The question addressed here is which of 9 crystals of four elements has a minimum direct gap of 0.44 eV, within 0.07 eV. The minimum direct gap is calculated with PBE in GPAW for one candidate at a time. The calculations start from crystal structures that had already been relaxed with PBEsol. For all candidates the mean atomic mass is known in advance, as the following table shows.

```
candidate	structure	mean atomic mass (u)
Ga5SbAs2P2	Cm	68.2
TaNbGeO6	P4_2nm	49.2
BaZrAl2O6	P4/mmm	37.9
La2MgTiO6	P2_1/c	44.6
Cs2SeI3Br3	R3m	107.2
Al2GaInSe6	R3	71.2
Cs2Tl2BrCl5	I4mm	93.2
HfFe2MoSb2	R3m	104.9
LiAg2BrCl2	P3m1	62.2
```

Previous results for crystals of four elements suggest an opposing trend: where the mean atomic mass is higher, the minimum direct gap is mostly smaller, and the search draws on this. For the first candidate, Ga5SbAs2P2, the result is 0.60 eV. The result is too high, so a candidate with a higher mean atomic mass is needed, and Al2GaInSe6, at 71.2 u, gives 0.40 eV. The search therefore ends with this crystal, which matches the target of 0.44 eV after two runs.